At which pressure does the mean nearest-neighbour distance of SiGe2 (C2/m) come to 2.4097 Å, within 0.0040 Å? This is determined with PET-OMat-S in UPET. No settings other than 0, 2, 4 and 8 GPa were considered in the runs.

A first run at 8 GPa gives 2.3329 Å.
So far the value is too low. 4 GPa is tried next, since pressure usually brings the atoms closer together. It gives 2.3662 Å.
From the last two runs, a straight line suggests about −1.2 GPa. The closest setting available is 0 GPa, which yields 2.4076 Å.
The target of 2.4097 Å is met within the tolerance, and the search is stopped.